## Matching a required minimum direct gap within crystals that contain silver

Which of 9 crystals that contain silver has a minimum direct gap of 0.98 eV, within 0.06 eV? The minimum direct gap is calculated with OFR2 in VASP 6.6.1, one candidate at a time.

For each candidate, the volume per atom from earlier calculations is given in the table below.

| candidate | structure | volume per atom (Å³) |
|---|---|---|
| GaCd2AgSe4 | I-42m | 26.2 |
| AlAgSe2 | P6_3/mmc | 22.8 |
| AlAgS2 | P3m1 | 18.0 |
| AlAgO2 | P6_3/mmc | 11.0 |
| AlCd2AgSe4 | I-42m | 26.1 |
| InCd2AgSe4 | I-42m | 27.8 |
| AlGaAg2S4 | I-4 | 21.0 |
| AgGaS2 | P3m1 | 18.5 |
| AlAgS2 | I-42d | 20.8 |

The choice is guided by earlier results for crystals that contain silver, in which the minimum direct gap is mostly smaller where the volume per atom is larger. The first candidate is AgGaS2, and its minimum direct gap comes out as 1.27 eV. As the value lies above the target, AlAgS2 (I-42d) is selected, having a larger volume per atom of 20.8 Å³. It gives 2.07 eV. With AlAgS2 (I-42d), the distance to the target increases, so the volume per atom cannot be the only relevant quantity. The search is carried on. As the value lies above the target, InCd2AgSe4 is selected, having a larger volume per atom of 27.8 Å³. It gives 0.37 eV. By a straight line through the last two points, the target lies near a volume per atom of 25.3 Å³. AlCd2AgSe4, with 26.1 Å³, comes closest and gives 0.98 eV. This is the crystal that was sought, and the search ends after four runs.